## Tuning the mean nearest-neighbour distance of Ca2BrN (R-3m) by biaxial strain in the (0001) plane

For Ca2BrN (R-3m), we need the biaxial strain in the (0001) plane at which its mean nearest-neighbour distance comes to 2.6369 Å within 0.0020 Å. We find it with SevenNet-0 runs in SevenNet. Only the settings 0, +0.75, +1.5 and +2.25 % are available for runs.

A first run at 0 % returns 2.6315 Å.

Next comes +0.75 %, chosen because stretching a crystal usually moves its atoms apart and the value so far is too low. This run gives 2.6410 Å. Among the available settings, none meets 2.6369 Å within the tolerance. The two neighbours 0 % and +0.75 % enclose it, with +0.75 % closest at 2.6410 Å. Linear interpolation between their results gives about +0.43 %.